The aim is to find, among 11 crystals of space group P4/mmm, one with a Debye temperature of 284 K, to within 10 K. The Debye temperature is calculated with SevenNet-l3i5 in SevenNet, one candidate at a time. The candidates are listed below with their mean atomic mass, which is already known.

```json
[
  {"candidate": "Al4NiCu", "mean atomic mass (u)": 38.36},
  {"candidate": "TiVN2", "mean atomic mass (u)": 31.71},
  {"candidate": "CaTaNO2", "mean atomic mass (u)": 53.41},
  {"candidate": "Mg2ZnCdSe4", "mean atomic mass (u)": 67.79},
  {"candidate": "NaAgSe", "mean atomic mass (u)": 69.94},
  {"candidate": "LiInO", "mean atomic mass (u)": 45.92},
  {"candidate": "NbNi2Rh", "mean atomic mass (u)": 78.30},
  {"candidate": "AlNi2Cu", "mean atomic mass (u)": 51.98},
  {"candidate": "Cu6AuSn", "mean atomic mass (u)": 87.12},
  {"candidate": "Mg4GeSn", "mean atomic mass (u)": 48.09},
  {"candidate": "AlCu2Rh", "mean atomic mass (u)": 64.25}
]
```

The choice is guided by earlier results for crystals of space group P4/mmm: where the mean atomic mass is higher, the Debye temperature is mostly lower. Candidate one is TiVN2: 616 K. Too high, so the search moves to a higher mean atomic mass and takes NaAgSe, with 69.94 u. The result is 164 K. By a linear estimate, the target corresponds to a mean atomic mass of about 59.79 u. Of the remaining candidates, AlCu2Rh is closest at 64.25 u. Its result is 337 K. A linear estimate from the last two results places the target near a mean atomic mass of 65.99 u. The closest remaining candidate is Mg2ZnCdSe4, at 67.79 u, which gives 288 K. The result is close enough to the target, and the search among crystals stops here.